To identify which of 12 crystals of space group Cm has a minimum direct gap of 2.62 eV, within 0.10 eV, candidates are calculated singly with HSE06@PBE in GPAW. Structural relaxation preceded these calculations and was carried out with r2SCAN. Known values of mean atomic mass for all candidates are given below.

| candidate | mean atomic mass (u) |
|---|---|
| LaAl2Bi5O12 | 71 |
| TaNbO5 | 51 |
| Mg2PbTe2Se | 98 |
| Si7SnC8 | 26 |
| Mg2Cd2Te3Se | 92 |
| Al2InSb2As | 81 |
| AlGa3Sb4 | 90 |
| Al5As4P | 47 |
| MgZnCd2Se4 | 79 |
| Zn2Cd3HgTe6 | 120 |
| Si7Ge4Sn | 50 |
| AlBN2 | 16 |

Among crystals of space group Cm, those with a higher mean atomic mass have mostly had a smaller minimum direct gap in earlier results, and the search uses this as a guide.

1. First, Al2InSb2As is calculated. Its minimum direct gap is 1.18 eV.
2. Too low. Moving to a lower mean atomic mass, the next candidate is Al5As4P (47 u), with a result of 2.63 eV.

This lies inside the tolerance, which identifies this crystal as the one sought.